We seek, among 10 crystals of space group Amm2, a crystal with a mean nearest-neighbour distance of 1.71 Å to within 0.03 Å. Each candidate is calculated in turn with PET-OMat-S, using UPET. The mean atomic mass is already known for every candidate and is listed in the table below.

| candidate | mean atomic mass (u) |
|---|---|
| WMoSi2Ge2 | 80.2 |
| KYHf2Se6 | 95.9 |
| Co9Cu | 59.4 |
| Ca2GaSn | 67.1 |
| GdScSi2 | 64.6 |
| ZnCdGe4O10 | 39.3 |
| MgCd3O4 | 53.2 |
| TaNb4C5 | 61.3 |
| ZrCo2SnH6 | 33.4 |
| ZrHf3O8 | 62.9 |

The candidates are chosen with a rule drawn from earlier results for crystals of space group Amm2, in which those with a higher mean atomic mass have mostly shown a larger mean nearest-neighbour distance. Taking Co9Cu as the first candidate, we obtain a mean nearest-neighbour distance of 2.47 Å. Since the result exceeds the target, we turn to a lower mean atomic mass and take ZrCo2SnH6, with 33.4 u, which gives 1.73 Å. The value lies within the tolerance, so this is the crystal the search was meant to find.